At which pressure does the mean nearest-neighbour distance of AlSb (R-3m) reach 3.0177 Å, within 0.0040 Å? Calculations with TPSS in VASP answer this. Calculations can be done for 0, 2, 4 and 6 GPa and for no other setting.

The first run, at 4 GPa, gives 3.0422 Å.

The value so far is too high. We know that pressure usually brings the atoms closer together. This points to 6 GPa as the next setting. It gives 3.0174 Å. This is within the tolerance of the target, 3.0177 Å. The search ends here, after two runs.